Which of 8 crystals with the rock-salt structure has a Debye temperature of 323 K, within 7 K? To answer this, the Debye temperature is calculated for one candidate at a time with r2SCAN+D3(BJ) in GPAW. Known from earlier calculations, the volume per atom of the candidates is as follows.

<table>
<tr><th>candidate</th><th>volume per atom (Å³)</th></tr>
<tr><td>NaH</td><td>13.37</td></tr>
<tr><td>SrTe</td><td>37.01</td></tr>
<tr><td>CsCl</td><td>41.79</td></tr>
<tr><td>AgCl</td><td>20.83</td></tr>
<tr><td>CdS</td><td>19.90</td></tr>
<tr><td>KCl</td><td>29.91</td></tr>
<tr><td>RbCl</td><td>35.12</td></tr>
<tr><td>KH</td><td>21.55</td></tr>
</table>

Among crystals with the rock-salt structure, a larger volume per atom has mostly gone with a lower Debye temperature in earlier results. The choice of candidate follows this.

Calculation begins with NaH, which gives 548 K. This is too high, so a crystal with a larger volume per atom comes next: KCl, whose volume per atom is 29.91 Å³. It gives 248 K. Since the result falls short of the target, the next candidate is KH, with a smaller volume per atom of 21.55 Å³. Its result is 326 K. In total three runs were needed to find the crystal that was looked for.